This section searches 9 crystals of space group Pnnm for one with a lattice parameter c of 4.1590 Å within 0.0500 Å. Each candidate's lattice parameter c is calculated in turn with WC, using SIESTA.

The table below lists the known mean atomic mass of each candidate.

```
candidate  mean atomic mass (u)
CuAgSn2                   102.2
FeAs2                      68.6
RuB4                       28.9
NiCuSn2                    89.9
InSe                       96.9
FeSe2                      71.3
NiAs2                      69.5
InS                        73.4
RuAs2                      83.6
```

Previous results show a tendency, within crystals of space group Pnnm, for a higher mean atomic mass to go with a larger lattice parameter c. This informs the order in which candidates are examined.

1. Starting with RuB4 gives a lattice parameter c of 3.1268 Å.
2. With the value below the target, a candidate with a higher mean atomic mass is needed, and FeSe2 (71.3 u) gives 3.5464 Å.
3. The value falls short of the target, so the next candidate should have a higher mean atomic mass. InSe, at 96.9 u, gives 4.1593 Å.

This crystal is therefore the one being looked for.